The goal is an effective hole mass of 2.16 mₑ, within 0.08 mₑ. The candidates are 13 crystals that contain germanium. We calculate them one after the other with r2SCAN, using the unnamed plane-wave code.

We already know the band gap of every candidate from earlier calculations:

| candidate | band gap (eV) |
|---|---|
| HfSi4GeN8 (Pm) | 3.305 |
| Si2Ge3Sn (Cc) | 0.721 |
| Cd2SiGeAs2P2 (C2) | 1.180 |
| GeSe2 (I-42d) | 1.988 |
| MgGeSn2O6 (R3) | 2.370 |
| ZrGeO4 (P2_1/c) | 3.199 |
| Al2GeO4F2 (Pnma) | 5.230 |
| Si13Ge (R3) | 0.764 |
| GeSiC2 (P3m1) | 2.647 |
| Mg4SiGeO8 (F-43m) | 4.819 |
| SiGe2SnO8 (Cmm2) | 2.665 |
| SiGeSnO6 (P1) | 3.718 |
| Si2GeSnO8 (Cmmm) | 3.465 |

For crystals that contain germanium, earlier results show that a larger band gap mostly goes with a larger effective hole mass. We use this to pick the next candidate.

Candidate 1 is MgGeSn2O6. We get an effective hole mass of 1.99 mₑ. The result is too low. Next comes a crystal with a larger band gap. We take GeSiC2 (2.647 eV) and get 0.54 mₑ. With GeSiC2, we are further from the target than before. The rule of thumb is not exact, and the band gap is not the whole story. We continue. Since the value is too low, the search moves to a larger band gap. Mg4SiGeO8, with 4.819 eV, gives 2.16 mₑ. So this crystal is the one we wanted. We stop.